Candidates from 12 crystals of space group P6_3mc are calculated one by one with PET-OMAD-S in UPET 0.3.1 until one has an elastic constant C12 of 32.5 GPa within 5.0 GPa.

Values of mean nearest-neighbour distance for all candidates, taken from earlier calculations, are as follows.

| candidate | mean nearest-neighbour distance (Å) |
|---|---|
| MgZnSe2 | 2.4732 |
| NaSnN | 2.2958 |
| Mg2Pt3O8 | 2.0013 |
| NaSnAs | 2.8067 |
| TaSiC2 | 1.9564 |
| CdHgS2 | 2.5302 |
| TaGaC2 | 2.0214 |
| ZnS | 2.3193 |
| KSnAs | 2.9002 |
| MgZnCdTe3 | 2.7132 |
| KSnSb | 3.0973 |
| LaCdGe | 2.8151 |

Earlier results for crystals of space group P6_3mc show that those with a larger mean nearest-neighbour distance mostly have a lower elastic constant C12, which guides the choice.

The first candidate, ZnS, gives 58.5 GPa. The value exceeds the target, so MgZnSe2, with a larger mean nearest-neighbour distance of 2.4732 Å, comes next and gives 43.1 GPa. Linearly, the last two results point to a mean nearest-neighbour distance of about 2.5791 Å. Among the remaining candidates, CdHgS2 (2.5302 Å) is closest. It gives 53.7 GPa. The result for CdHgS2 runs against the rule of thumb and lies further from the target, so more than the mean nearest-neighbour distance matters. We continue. A larger mean nearest-neighbour distance should lower the result, so MgZnCdTe3 (2.7132 Å) is calculated next, giving 32.1 GPa. The search therefore ends here, with this crystal as the one sought.